To identify a crystal with a transverse speed of sound of 3.81 km/s (tolerance 0.10 km/s) among 14 crystals of three elements, SevenNet-l3i5 calculations were run in SevenNet 0.13.0 for one candidate at a time.

Values of the mean nearest-neighbour distance from earlier calculations are given for all candidates in the table that follows.

| candidate | mean nearest-neighbour distance (Å) |
|---|---|
| Si5GeSn2 (Pm) | 2.456 |
| SrCaH4 (Pmn2_1) | 2.352 |
| AlInAu (half-Heusler) | 2.770 |
| Hf3Ti5N8 (P4mm) | 2.119 |
| Cu2AgIr (C2/m) | 2.631 |
| InW6Sn (Pm-3) | 2.628 |
| MgPtO2 (R-3m) | 1.950 |
| Rb4MoS4 (P-43m) | 2.797 |
| Zn6Se5S (R3) | 2.436 |
| Fe7Pd6Pt (P4/mmm) | 2.664 |
| SiSnC2 (P6_3mc) | 1.970 |
| CaZrO3 (Imma) | 2.162 |
| Zr4HfO10 (R-3m) | 2.215 |
| Ta6AlSi (Pm-3) | 2.654 |

The choice was guided by earlier results for crystals of three elements, in which a larger mean nearest-neighbour distance mostly went with a lower transverse speed of sound.

The initial candidate, Ta6AlSi, gave a transverse speed of sound of 2.23 km/s. The next candidate, CaZrO3, was chosen for its smaller mean nearest-neighbour distance of 2.162 Å, because the previous value was too low. It gave 4.28 km/s. The straight line through the previous two results reached the target at a mean nearest-neighbour distance of about 2.275 Å. Among those left, Zr4HfO10 was nearest, at 2.215 Å, and its result was 3.74 km/s. This matched the target of 3.81 km/s within the tolerance, so this crystal was the one being looked for.